The task is to find the share of Pb replaced by Sn at which PbSe (rock salt) has a lattice parameter a of 6.1905 Å, within 0.0090 Å. Each trial is a MACE-MPA-0 calculation in MACE 0.3.16. Runs are available at 0, 25, 50, 75 and 100 % only, so the answer must be sought among these settings.

Starting at 75 %, the result is 6.0952 Å. The value is below the target. One run alone does not show the direction to move in, so we try 50 % next and obtain 6.1420 Å. From a linear estimate, about 24 % should hit the target. The closest available setting is 25 %, and its result is 6.1864 Å. That result is close enough to the target of 6.1905 Å, and the search ends after three runs.